Task: among 10 single layers that contain iodine, identify one whose electron affinity is 3.10 eV to within 0.10 eV. The electron affinity is obtained with PBE+D3(BJ) calculations in Quantum ESPRESSO, one crystal at a time.

For reference, earlier calculations provide the band gap of every candidate:

| candidate | band gap (eV) |
|---|---|
| BiIO | 1.6 |
| CdI2 | 2.4 |
| LaIO | 3.5 |
| CdGeI6 | 0.4 |
| LiInI2Br2 | 1.7 |
| BiI3 | 2.6 |
| MgI2 | 3.6 |
| IO3 | 2.0 |
| AuI | 1.7 |
| HgI2 | 1.8 |

Among single layers that contain iodine, a larger band gap has mostly gone with a smaller electron affinity in earlier results, and we use this to choose.

The calculation for HgI2, taken first, gives 4.27 eV. Above target, so the next candidate has a larger band gap. This is BiI3, at 2.6 eV, giving 3.89 eV. Too high, so LaIO is tried next, with its larger band gap of 3.5 eV. Result: 3.08 eV. The result agrees with the target of 3.10 eV within the tolerance, so this is the crystal sought.